The aim here is to find the pressure at which Sc2GeTe3Se (Imm2) attains a lattice parameter b of 5.688 Å, to within 0.002 Å. The lattice parameter b is computed with PET-OMAD-S in UPET. No settings other than 0, 0.5, 1 and 1.5 GPa were considered in the runs.

Starting at 0 GPa, the result is 5.737 Å. The current value is too high, and the physics offers a clear guide here: pressure usually shortens the lattice parameters. Following this, the search turns to 1 GPa, where the value is 5.704 Å. Fitting a straight line to the last two results gives an estimate of about 1.48 GPa. The nearest available choice is 1.5 GPa, where the calculation returns 5.688 Å. With the result now inside the tolerance, the search ends. It required three runs in all.